# Selection of crystals of space group I-4m2 by electronic permittivity

The aim is to identify, among 10 crystals of space group I-4m2, a crystal whose electronic permittivity is 4.282 within 0.200. Calculations with LDA in VASP are performed on one candidate at a time. The band gaps of the candidates are known from previous calculations and are given below.

```
candidate	band gap (eV)
Al3AsP2	1.34
SnSiO4	2.12
Al3As2P	1.31
HfSiO4	4.01
LuTaO4	2.63
TaNbB2O8	3.08
TaAlGe2O8	3.83
Al2InP3	1.42
YTaO4	2.53
ZrTiO4	2.22
```

In crystals of space group I-4m2, a larger band gap has usually been associated with a lower electronic permittivity. This observation, limited to crystals of space group I-4m2, guides the order in which candidates are examined. The initial candidate, HfSiO4, gives a value of 3.888. Because this value is below the target, the next calculation concerns TaNbB2O8, whose band gap is smaller, at 3.08 eV. It returns 5.502. According to a straight line through the two most recent results, the target corresponds to a band gap of about 3.78 eV. The candidate closest to this value is TaAlGe2O8, with 3.83 eV, and it produces 4.512. The search ended without a match. The results obtained and the rule that guided the search indicate that the sought crystal would have a band gap between 3.83 eV and 4.01 eV, yet none of the remaining candidates falls within that range. The closest result was that of TaAlGe2O8, at 4.512.